**Strain along [100] under uniaxial stress required for a given density of WMoN2 (Pmm2)**

The aim is to find the strain along [100] under uniaxial stress at which WMoN2 (Pmm2) has a density of 12.529 g/cm³, within 0.010 g/cm³. The density is calculated with r2SCAN in VASP 6.6.1. The settings at which a run can be performed are -1.5, -0.75, 0, +0.75 and +1.5 %, and no intermediate values are available.

A first calculation at -0.75 % gives 12.579 g/cm³. With the result too high, the search turns to the side indicated by physics: stretching a crystal usually lowers its density. Accordingly, 0 % is run next and returns 12.530 g/cm³. That lies within the tolerance, so no further run is needed. Total: two runs.